Goal of this search: a Fermi velocity of 2.58 ×10⁵ m/s for ZrMoN2 (P-6m2), with a tolerance of 0.02 ×10⁵ m/s. The setting varied is biaxial strain in the (0001) plane. Calculations use LDA in FLEUR. Each crystal structure was first relaxed with PBEsol, then used in these calculations. Only a limited set of settings is available. It consists of -1.5, -0.75, 0, +0.75 and +1.5 %.

The search begins at 0 %, with a result of 2.43 ×10⁵ m/s. The result is too low. One run says nothing about direction. So +1.5 % is tried. The result is 2.28 ×10⁵ m/s. By a straight line through the last two points, the target lies at about −1.50 %. The run at −1.5 %, the nearest setting, gives 2.72 ×10⁵ m/s. Draw a straight line through the last two results. It hits the target at about −0.55 %. We run the nearest setting, −0.75 %, and get 2.57 ×10⁵ m/s. It meets the tolerance. In total the search took four runs.